Screening crystals of two elements for Debye temperature

We seek, among 11 crystals of two elements, a crystal whose Debye temperature is 425.37 K to within 20.00 K. Each candidate is calculated in turn using PBEsol in GPAW 26.7.0. Known values of the mean atomic mass for the candidates are as follows.

| candidate | structure | mean atomic mass (u) |
|---|---|---|
| Si7C | P-43m | 26 |
| ZrSe | NiAs type | 85 |
| SrCo2 | cubic Laves | 68 |
| Ga12Mo | Im-3 | 72 |
| SrO | rock salt | 52 |
| HgS | zinc blende | 116 |
| Pt3Sn | Cu3Au type | 176 |
| GaAs | zinc blende | 72 |
| HgTe | P3_121 | 164 |
| NbC | rock salt | 52 |
| CePt | CsCl type | 168 |

Among crystals of two elements, a higher mean atomic mass mostly goes with a lower Debye temperature, according to earlier results. The search uses this rule. We begin with CePt and obtain 129.28 K. This is too low, so a crystal with a lower mean atomic mass is tried next: HgS, whose mean atomic mass is 116 u. It gives 162.06 K. The result is below target, so a lower mean atomic mass is called for. SrO has 52 u and comes out at 439.47 K. The search therefore ends with this crystal.